The maximum zone-centre phonon frequency without LO shift of ZnCd2SeS2 (P3m1) is to be brought to 337.6 cm⁻¹, within 2.0 cm⁻¹, by adjusting the pressure. All runs use PBEsol in GPAW. Results can be obtained at 0, 1.5, 3, 4.5 and 6 GPa. Intermediate or additional settings are not available.

A first calculation is made at 3 GPa, with the result 320.3 cm⁻¹. A second run is needed to find the direction, the first value being too low. It is made at 4.5 GPa and gives 328.9 cm⁻¹.

A straight line through the last two runs reaches the target at about 6.0 GPa. The nearest available setting, 6 GPa, gives 337.2 cm⁻¹. This lies within the tolerance, and the search ends here.